## Screening of crystals of three elements for a target value of formation energy

Among 14 crystals of three elements, a crystal with a formation energy of -2.63 eV/atom ± 0.10 eV/atom is sought. Candidates are calculated one after another using Quantum ESPRESSO at the PBEsol level. Values of mean nearest-neighbour distance from earlier calculations are given for all candidates in the following table.

```
candidate	mean nearest-neighbour distance (Å)
Mg2P2O7 (C2/m)	1.6310
Ba4Te3S (Pm-3m)	3.4126
Zn2SnO4 (Cmmm)	1.9570
Zr3HfO8 (C2/c)	2.0711
LaRh2Si2 (I4/mmm)	2.5546
LiYTe2 (R-3m)	3.0004
GaB2P3 (P3m1)	2.0170
MnGa2O4 (spinel)	2.0058
GaAuO2 (R-3m)	2.0182
LaIrSi3 (I4mm)	2.5252
HfTiO4 (Pc)	1.9092
ZrGeO4 (I4_1/a)	1.8378
TiRuO4 (Pmn2_1)	1.9416
Al6CuRu2 (C2/m)	2.5761
```

In earlier results for crystals of three elements, the mean nearest-neighbour distance and the formation energy mostly rise together: a larger mean nearest-neighbour distance goes with a higher formation energy. This trend is used in selecting the next candidate. A first calculation for Zn2SnO4 gave a formation energy of -1.55 eV/atom. As the last result is too high, ZrGeO4, with a smaller mean nearest-neighbour distance (1.8378 Å), was calculated next and gave -2.67 eV/atom. The result lies within the tolerance, and the crystal is taken as the one that was looked for.